**Strain along [110] under uniaxial stress needed to reach a target uniaxial stress in Ba2ZrTiO6 (P4/mmm)**

The task is to find the strain along [110] under uniaxial stress at which Ba2ZrTiO6 (P4/mmm) has a uniaxial stress of -2.4 GPa, to within 0.5 GPa. The calculations use rigid-ion Morse in LAMMPS. Keep in mind that runs exist only for -2, -1, +1 and +2 %, so the answer must be one of these settings.

The search starts at +2 %, and the value there is 4.7 GPa. Because more stretching needs more tensile stress, a result that is too high tells us which side to search on. The next run uses -1 % and gives -2.5 GPa. That result is close enough to the target of -2.4 GPa, and no further runs are needed.